Calculations with PBEsol in VASP, carried out for one candidate at a time, are used to find which of 9 crystals of four elements has an effective electron mass of 0.277 mₑ within 0.020 mₑ.

The table below lists the minimum direct gap of each candidate, taken from earlier calculations.

| candidate | structure | minimum direct gap (eV) |
|---|---|---|
| TaNb2BiO10 | P-4 | 0.893 |
| Zn6TeSe3S2 | Pm | 0.897 |
| BaHfSi3O9 | P-6c2 | 4.971 |
| BeCd2Te2Se | I-4m2 | 0.945 |
| Ge5Te2Se2S | Cm | 0.294 |
| NaLaSn2O6 | Imm2 | 2.224 |
| AuAsP2O7 | C2 | 2.360 |
| Bi4BrNO4 | C2/m | 0.489 |
| YAl2BN4 | Pm | 2.089 |

Among crystals of four elements, a larger minimum direct gap has in earlier results mostly gone together with a larger effective electron mass, and the selection follows this relation.

Calculated first, Ge5Te2Se2S has an effective electron mass of 0.119 mₑ. As the result falls short of the target, the next candidate has a larger minimum direct gap. This is TaNb2BiO10, at 0.893 eV, which gives 0.431 mₑ. Joining the two latest results by a straight line gives a minimum direct gap of roughly 0.597 eV for the target. Among those left, Bi4BrNO4 (0.489 eV) is nearest, and its result is 0.264 mₑ. This crystal thus meets the target of 0.277 mₑ within the tolerance and ends the search after three runs.